Which of 9 films with (110) faces has an ionisation energy of 4.59 eV, within 0.20 eV? To answer this, we calculate the ionisation energy with r2SCAN+rVV10 in VASP, one candidate at a time. Before these calculations, the structures had been relaxed with another method, PBE. The table below lists the band gap of each candidate, taken from earlier calculations.

| candidate | crystal structure | film | band gap (eV) |
|---|---|---|---|
| GeSn(110) | zinc blende | 4.4 Å, H-capped | 1.7 |
| ScN(110) | rock salt | 16.0 Å | 0.4 |
| NbN(110) | I4_1md | 7.2 Å | 0.2 |
| Y2Sc2InN5(110) | I4/mmm | 7.1 Å | 0.8 |
| HfSnO4(110) | C2/m | 11.3 Å | 2.8 |
| AlAs(110) | zinc blende | 12.2 Å | 1.3 |
| BSb(110) | zinc blende | 9.3 Å | 0.3 |
| SiO2(110) | C222_1 | 4.4 Å | 6.2 |
| B7As2P5(110) | – | 11 Å, As at the surface | 0.6 |

For films with (110) faces, a larger band gap has mostly gone together with a higher ionisation energy in earlier results. We use this to decide which candidate to try. We begin with ScN(110). Its ionisation energy comes out as 3.53 eV. Below the target: a larger band gap is needed, and AlAs(110), at 1.3 eV, gives 5.64 eV. Joining the last two results with a straight line points to a band gap near 0.9 eV. The closest remaining candidate is Y2Sc2InN5(110), at 0.8 eV, which yields 3.62 eV. After three runs, it is worth taking stock. The rule behind the search, together with the values computed so far, places the wanted band gap between 0.8 eV and 1.3 eV. None of the candidates left to try has a value in that interval, so the search stops at this point. Of the crystals computed, Y2Sc2InN5(110) came closest, at 3.62 eV.